Which of the gold-doped crystals reaches the wanted substitution energy

The aim is to find, among 9 gold-doped crystals, one with a substitution energy of 4.897 eV, within 0.200 eV. Candidates are calculated one after another with PET-OMat-S+D3(BJ) in UPET. The table below gives the change in volume per atom of every candidate, taken from earlier calculations.

| candidate | crystal structure | defect | change in volume (%) |
|---|---|---|---|
| MgCl2 | CdI2 type | Au-doped, cell of 27 atoms | 2.405 |
| Ti5Pd3Si8 | Pm | Au-doped, cell of 32 atoms | 0.936 |
| PtI2 | P-1 | Au-doped, cell of 36 atoms | 0.426 |
| Zn2Sn2SbAs3 | C2 | Au-doped, cell of 32 atoms | 0.536 |
| Cd2SeS | P3m1 | Au-doped, cell of 36 atoms | −0.630 |
| Zn2GeSnO6 | R3 | Au-doped, cell of 40 atoms | 2.303 |
| MgZnGeO4 | Imma | Au-doped, cell of 28 atoms | 3.277 |
| CdHgSeS | R3m | Au-doped, cell of 28 atoms | −0.831 |
| ZnO | zinc blende | Au-doped, cell of 32 atoms | 1.790 |

For gold-doped crystals, earlier results show that the substitution energy is mostly higher where the change in volume per atom is larger. This helps in choosing which candidate to try.

For a start, Au-doped Cd2SeS is taken. Its substitution energy is 1.961 eV. The result is below the target. A crystal with a larger change in volume per atom is next, Au-doped ZnO at 1.790 %, and it gives 4.483 eV. The last two results, on a straight line, point to a change in volume per atom of about 2.187 %. Among those left, Au-doped Zn2GeSnO6 is closest with 2.303 %. Its result is 4.861 eV. That settles it: this is the crystal that was looked for.